Which of these 10 crystals that contain nitrogen has a minimum direct gap of 1.23 eV, give or take 0.10 eV? One candidate at a time, PBE+D3(BJ) calculations in GPAW 26.7.0 answer that. Before these runs, all structures were relaxed with PBE.

The mean atomic mass is already known for every candidate, as listed below.

```
candidate,structure,mean atomic mass (u)
Li6Br3N,I4/m,30
LiNO3,R-3c,14
Si3N4,P6_3/m,20
ZnSiN2,R3m,30
AgNO3,R-3c,34
ZnSiN2,Pna2_1,30
Li6Br3N,Fm-3m,30
Ge3N4,P6_3/m,39
Ga5InN6,R3,46
MgSiN2,I-42d,20
```

The choice is guided by a trend seen in earlier results for crystals that contain nitrogen: a higher mean atomic mass mostly goes with a smaller minimum direct gap.

For MgSiN2, the first candidate, the calculation gives 3.70 eV. With the last result too high, Ge3N4 follows (mean atomic mass 39 u, which is higher), and it gives 1.87 eV. Drawing a straight line through the last two points, the target sits near a mean atomic mass of 46 u. The closest remaining candidate is Ga5InN6 at 46 u, which gives 1.28 eV. Ga5InN6 meets the target with 1.28 eV, after three runs.